Using PET-OMat-S+D3(BJ) in UPET, I calculate the Debye temperature of 12 crystals of space group I-4m2 one at a time until one gives 160.55 K within 10.00 K. Earlier calculations provide the mean nearest-neighbour distance for each candidate, as follows.

```
candidate   mean nearest-neighbour distance (Å)
ZnHg2Se3                                   2.57
MgZn2Te2Se                                 2.59
Al2BAsP2                                   2.22
AlIn2As2P                                  2.51
GaIn2N3                                    2.07
In2BAs2P                                   2.36
Al2InAs2N                                  2.25
Al2InAs2P                                  2.45
ZnCd2Te3                                   2.74
Al2GaSbP2                                  2.43
Zn5Te3Se2                                  2.54
Al5As2P3                                   2.39
```

I chose candidates with this in mind: among crystals of space group I-4m2, earlier results show that the Debye temperature is mostly lower where the mean nearest-neighbour distance is larger. My first calculation is for Al2GaSbP2 and gives 366.43 K. Too high, so next comes ZnCd2Te3 with a larger mean nearest-neighbour distance of 2.74 Å, giving 166.54 K. So this crystal is the one I was looking for, found after two runs.